Using PBEsol in VASP, we determine the strain along [110] under uniaxial stress at which ZnCd2N2 (I4/mmm) attains a uniaxial stress of -0.62 GPa, to within 0.10 GPa. We compute this quantity only at -1.5, -0.75, +0.75 and +1.5 %.

At +1.5 %, the calculation yields 1.06 GPa. So far the value is too high. The known trend that more stretching needs more tensile stress points toward +0.75 %, and the run there produces 0.55 GPa. A straight line through the last two runs reaches the target at about -0.97 %. The nearest available setting, -0.75 %, gives -0.58 GPa. This result lies within the tolerance, and the search ends.